The goal was to identify which of 14 crystals that contain niobium has a maximum zone-centre phonon frequency without LO shift of 248 cm⁻¹ to within 20 cm⁻¹. For this purpose, the maximum zone-centre phonon frequency without LO shift was calculated with LDA in VASP, one candidate after another. Values of the volume per atom for all candidates are available from earlier calculations and are listed below.

<table>
<tr><th>candidate</th><th>structure</th><th>volume per atom (Å³)</th></tr>
<tr><td>NbAlCo2</td><td>P4/mmm</td><td>12.145</td></tr>
<tr><td>TaNb2CN2</td><td>Immm</td><td>10.536</td></tr>
<tr><td>NbAlOs2</td><td>Heusler</td><td>14.606</td></tr>
<tr><td>TiNbMo2</td><td>Heusler</td><td>15.461</td></tr>
<tr><td>Nb3Sb</td><td>Pm-3n</td><td>17.643</td></tr>
<tr><td>LiNbO3</td><td>R3c</td><td>10.166</td></tr>
<tr><td>NbMo3C2N2</td><td>Pm</td><td>10.119</td></tr>
<tr><td>TaNb2C3</td><td>Immm</td><td>10.854</td></tr>
<tr><td>YNbO4</td><td>P-4m2</td><td>11.111</td></tr>
<tr><td>NbAl2Ni</td><td>I-4m2</td><td>14.147</td></tr>
<tr><td>TiNbRu2</td><td>Heusler</td><td>14.536</td></tr>
<tr><td>Ba2TiNbO6</td><td>P4/mmm</td><td>12.852</td></tr>
<tr><td>NbAlO4</td><td>P-4m2</td><td>9.638</td></tr>
<tr><td>NbAlPb2O6</td><td>P4/mmm</td><td>11.855</td></tr>
</table>

Since earlier results for crystals that contain niobium show that a lower maximum zone-centre phonon frequency without LO shift is mostly found where the volume per atom is larger, the search was directed accordingly.

The search started with TaNb2CN2, whose maximum zone-centre phonon frequency without LO shift comes out as 679 cm⁻¹.

This is above the target, so we turned to a crystal with a larger volume per atom, namely NbAlOs2 (14.606 Å³), which gives 309 cm⁻¹.

A straight line through the last two results puts the target at a volume per atom of about 15.277 Å³. Of the candidates left, TiNbMo2 comes nearest, with 15.461 Å³. It gives 279 cm⁻¹.

As the value lies above the target, the search continued with Nb3Sb, which has a larger volume per atom of 17.643 Å³ and gives 251 cm⁻¹.

This crystal is therefore the one sought, and the search ended after four runs.